# Locating a specified shear modulus among crystals that contain aluminium

Among 9 crystals that contain aluminium, one with a shear modulus of 84.97 GPa, within 2.00 GPa, is sought. Calculations use PBE in Quantum ESPRESSO 7.5, one candidate per run. Formation energy for each candidate, from earlier calculations:

| candidate | formation energy (eV/atom) |
|---|---|
| Al3GaS6 (R3) | −0.897 |
| Ti2AlCuO6 (R3) | −2.540 |
| Al4N3F3 (C2) | −1.891 |
| Al2AsP (Pm) | −0.555 |
| AlGa2As2P (P3m1) | −0.416 |
| Al4SbAs3 (P-43m) | −0.384 |
| AlGaInSb3 (P3m1) | −0.124 |
| Al2NiRu (P4/mmm) | −0.691 |
| ScAlO3 (R3c) | −3.212 |

The choice of candidate follows a trend seen in earlier results for crystals that contain aluminium. There, a higher formation energy mostly comes with a lower shear modulus. The search starts with ScAlO3, which gives 98.06 GPa. The last value is too high. Moving to a higher formation energy, the next candidate is Al4N3F3, with −1.891 eV/atom. It gives 84.61 GPa. The target of 84.97 GPa is met by this crystal, and the search stops here.